ZrNbSiGe (Pmm2), lattice parameter b. Want 7.517 Å, within 0.004 Å. Will scan pressure. MACE-MPA-0 calculations in MACE 0.3.16. The available settings are 0, 3, 6 and 12 GPa. Nothing in between can be run.

First run at 3 GPa: 7.572 Å. So far the value is too high. We know that pressure usually shortens the lattice parameters. That points to 12 GPa, which gives 7.520 Å. The result is within the tolerance. The search is finished after two runs.